## Formation energy of crystals that contain tantalum: search for a target value

Among 11 crystals that contain tantalum, one with a formation energy of -1.851 eV/atom, within 0.080 eV/atom, was sought. Each candidate was calculated in turn with PBEsol in VASP 6.6.1.

The table below lists the known mean atomic mass of each candidate.

```
candidate              mean atomic mass (u)
Zr3Ta5N8 (Amm2)                       80.65
Ta2Cu3 (P4/nmm)                      110.51
TaGaCu2 (Heusler)                     94.44
Ta2Nb2CrN5 (C2/m)                     66.97
TaNbW2S8 (Pm)                         74.83
Ta3NbN2 (P3m1)                       110.63
ScTaBO (P-6m2)                        63.18
Lu2TaNbSi4O16 (P-4m2)                 41.34
TaRuO4 (P2_1/c)                       57.67
Ti2TaNbW4 (P2/m)                     138.12
TaAlCo4 (F-43m)                       73.94
```

Previous results for crystals that contain tantalum indicated that the formation energy mostly rose with the mean atomic mass, those with a higher mean atomic mass having a higher formation energy. The search followed this.

First, Ta2Nb2CrN5 was calculated: -1.038 eV/atom. This was too high, so a crystal with a lower mean atomic mass came next: TaRuO4, whose mean atomic mass was 57.67 u. It gave -1.898 eV/atom. This was the crystal that was sought, and the search stopped after two runs.